## Target electronic permittivity in crystals that contain oxygen

Using r2SCAN+D3(BJ) in the unnamed code, the electronic permittivity is calculated for candidates from 11 crystals that contain oxygen in turn until one lies within 0.090 of 3.743. The following values of the minimum direct gap come from earlier calculations on the candidates.

```
candidate          minimum direct gap (eV)
Sr2SiO4 (I4/mmm)                      5.16
MgO (rock salt)                       5.84
TiO2 (I4_1/amd)                       2.88
Ca2SiO4 (I4/mmm)                      5.72
CaMgC2O6 (R-3)                        6.26
InGaZnO4 (R3m)                        1.80
ZrO2 (P4_2/nmc)                       4.72
HfSiO4 (I4_1/amd)                     6.40
CaCdC2O6 (R-3)                        5.11
GeO2 (rutile)                         2.60
La2O3 (P-3m1)                         4.35
```

The candidates are crystals that contain oxygen. For such crystals that contain oxygen, earlier results link a larger minimum direct gap with a lower electronic permittivity in most cases. The choice relies on this link.

The first calculation, for TiO2, yields an electronic permittivity of 6.007. The result is too high, so the next candidate has a larger minimum direct gap: HfSiO4, at 6.40 eV. It gives 3.705. With this result the target of 3.743 is met, and the search stops after two runs.